## Finding a crystal with a set density of states near the Fermi level among films that contain tantalum

This search covers 8 films that contain tantalum. It looks for a density of states near the Fermi level of 0.575 states/eV per atom, within 0.030 states/eV per atom. Each run is a PBEsol calculation in the unnamed code for a single candidate.

For each candidate, the mean nearest-neighbour distance was calculated earlier. The table below collects these values.

```
candidate,crystal structure,film,mean nearest-neighbour distance (Å)
Ta6Nb4C5(11-20),–,"8 Å, Nb at the surface",2.101
TaCo2Cu(11-20),P3m1,5.3 Å,2.395
Y4TaN5(110),I4,5.3 Å,2.176
Ta5Re2W5Mo3(100),–,"8 Å, Re at the surface",2.600
ZrTaC2(010),C2/m,8.0 Å,2.173
TaNbC2(110),P4/mmm,4.5 Å,2.130
TaWN2(010),Cm,7.6 Å,1.978
HfTa2Nb2C5(010),Cm,4.5 Å,2.146
```

For films that contain tantalum, earlier results link the mean nearest-neighbour distance to the density of states near the Fermi level. A larger mean nearest-neighbour distance mostly means a higher density of states near the Fermi level. Candidates are chosen accordingly.

The search starts with ZrTaC2(010). The calculated density of states near the Fermi level is 0.359 states/eV per atom.

Too low. The next pick is TaCo2Cu(11-20), whose mean nearest-neighbour distance is larger, at 2.395 Å. It gives 1.134 states/eV per atom.

A straight line through the last two results puts the target at a mean nearest-neighbour distance of about 2.235 Å. Among those left, Y4TaN5(110) comes nearest, at 2.176 Å. It gives 0.570 states/eV per atom.

This crystal is the one sought. The search ends after three runs.